## A search of crystals that contain tungsten for a specified formation energy

Which of 12 crystals that contain tungsten has a formation energy of -1.7658 eV/atom, within 0.1000 eV/atom? We calculated the formation energy with r2SCAN in the unnamed code, one candidate at a time. For each candidate, the mean nearest-neighbour distance is already available from earlier calculations and is given in the table below.

```
candidate          mean nearest-neighbour distance (Å)
TaW2CN2 (Amm2)                                    2.19
ZrTiW2N4 (I-4m2)                                  2.15
RuW (Imma)                                        2.74
CoW2B2 (Immm)                                     2.10
Hf2VWO8 (Cmmm)                                    1.97
HfTiNbWO8 (Pm)                                    1.99
CuW3 (Cu3Au type)                                 2.76
AlWSe2S2 (Cmmm)                                   2.40
WMoSn2O10 (Pm)                                    1.84
ReW7 (C2/m)                                       2.73
W2MoSe9 (Cmmm)                                    2.46
WMoSiC (P3m1)                                     2.29
```

Among crystals that contain tungsten, a larger mean nearest-neighbour distance has mostly been found together with a higher formation energy in earlier results, and the selection of candidates was guided accordingly. The calculation for WMoSiC, taken first, gives -0.0429 eV/atom. As the result exceeds the target, we turned to a crystal with a smaller mean nearest-neighbour distance, namely WMoSn2O10 (1.84 Å), which yields -1.7598 eV/atom. This agrees with the target of -1.7658 eV/atom within the tolerance, so this crystal is the one sought, identified after two runs.